At which biaxial strain in the (0001) plane does the mean nearest-neighbour distance of NbW3SeS7 (P3m1) reach 2.4459 Å, within 0.0010 Å? Answered by r2SCAN+D3(BJ) calculations in VASP 6.6.1. Only -1, 0, +1 and +2 % are available as settings.

Start at -1 %, giving 2.4243 Å. The result so far is too low, and stretching a crystal usually moves its atoms apart. 0 % is therefore next and gives 2.4312 Å. By a linear estimate the target lies at about +2.1 %. Next run at +2 %, the nearest setting: 2.4462 Å. This lies within tolerance. No further runs are needed.